Screening crystals that contain aluminium for a target band gap

The band gap is to be calculated, candidate by candidate, for 10 crystals that contain aluminium until one matches 3.7 eV within 0.1 eV. All runs use r2SCAN+SOC in VASP. All structures had been relaxed with PBEsol prior to these calculations. For all candidates, the mean atomic mass is available beforehand:

| candidate | mean atomic mass (u) |
|---|---|
| LiAl2Ir (Heusler) | 63 |
| ScAlN2 (P3m1) | 25 |
| Al2GaN3 (P3m1) | 28 |
| ScAl2N3 (P3m1) | 23 |
| Al2InN3 (P3m1) | 35 |
| Al3Ag (P4/mmm) | 47 |
| AlAs (wurtzite) | 51 |
| Al2PN (P-4m2) | 25 |
| Al2Pt (antifluorite) | 83 |
| AlN (rock salt) | 20 |

Earlier results for crystals that contain aluminium show that a higher mean atomic mass mostly goes with a smaller band gap, which guides the choice of candidates.

1. First, Al2GaN3 is calculated, yielding 3.5 eV.
2. Too low: the next candidate needs a lower mean atomic mass. ScAlN2, at 25 u, yields 3.7 eV.

This crystal meets the target of 3.7 eV within the tolerance, so the search stops here.